### Screening of crystals of space group P6_3/mmc for a target minimum direct gap

The search covers 8 crystals of space group P6_3/mmc, with the aim of finding a minimum direct gap of 3.234 eV (tolerance 0.100 eV). Candidates were calculated one after another with PBEsol in the unnamed code. For each candidate, the formation energy is available from earlier calculations and is given in the following table.

```
candidate  formation energy (eV/atom)
YIn3C3                         0.4663
ScIn3C3                        0.5247
YN                            -1.7228
ScGa3C3                        0.0478
Na2CO3                        -1.7651
CaF2                          -3.7621
LuIn3C3                        0.4910
LaN                           -1.3133
```

For crystals of space group P6_3/mmc, earlier results indicate that the minimum direct gap tends to be smaller when the formation energy is higher. This was used to select the next candidate.

The search starts with LuIn3C3, which gives 0.294 eV. To raise the result, a candidate with a lower formation energy was selected: YN, with -1.7228 eV/atom. It gives 0.861 eV. The value lies below the target. CaF2, whose formation energy is lower at -3.7621 eV/atom, was calculated next and gives 6.022 eV. This is above the target, so a crystal with a higher formation energy was chosen next: Na2CO3, whose formation energy is -1.7651 eV/atom. It gives 3.205 eV. The result matches the target of 3.234 eV within the tolerance, so this is the crystal sought.